# Search for a wanted formation energy among crystals that contain barium

Among 11 crystals that contain barium, the task is to find one with a formation energy of -1.3978 eV/atom, within 0.1000 eV/atom. The formation energy is calculated with PBE in VASP, one candidate at a time.

Each candidate's mean atomic mass is already available and is shown in the table below.

```
candidate	structure	mean atomic mass (u)
Cs2Ba3Sr3	R3m	118
Ba3Na2Sr3	R3m	90
Ba3TiNb2O9	P-3m1	53
BaGa5	P6/mmm	81
BaFeAgAs2	I-4m2	90
BaZrNi10	P6/mmm	68
BaSr2Ti3O9	P-3m1	40
BaScInSi2	Cmmm	71
Ba3BiP	P6_3/mmc	130
BaCaRu2O6	Imm2	48
Ba2Ru2N3F3	Fmm2	58
```

Among crystals that contain barium, a higher mean atomic mass has mostly gone together with a higher formation energy in earlier results, and the search uses this to choose the next candidate.

Starting with Ba3TiNb2O9, the calculated formation energy is -2.9480 eV/atom.

Since the value is too low, the next choice is BaFeAgAs2, with a higher mean atomic mass of 90 u. The result is -0.4397 eV/atom.

That is too high. A candidate with a lower mean atomic mass is needed, so BaZrNi10 (68 u) comes next and gives -0.0492 eV/atom.

With BaZrNi10, the value moved away from the target despite the rule of thumb, so the mean atomic mass is not the whole story. The search carries on from here. Since the value is too high, the next choice is Ba2Ru2N3F3, with a lower mean atomic mass of 58 u. The result is -1.3793 eV/atom.

The result lies within the tolerance, which makes this the crystal the search set out to find.